Calculations with PET-OMat-S in UPET 0.3.1 are used to find out at which biaxial strain in the (001) plane the mean nearest-neighbour distance of MgPb2SeS2 (Imm2) equals 2.771 Å, within 0.001 Å. Only the following settings are available for runs: -4.5, -3, -1.5 and 0 %.

A first calculation at −3 % yields 2.763 Å. Our current result is too low. We know that stretching a crystal usually moves its atoms apart, and this tells us to move to −1.5 %. There the value is 2.770 Å. This result is close enough to the target of 2.771 Å, and we stop here after two runs.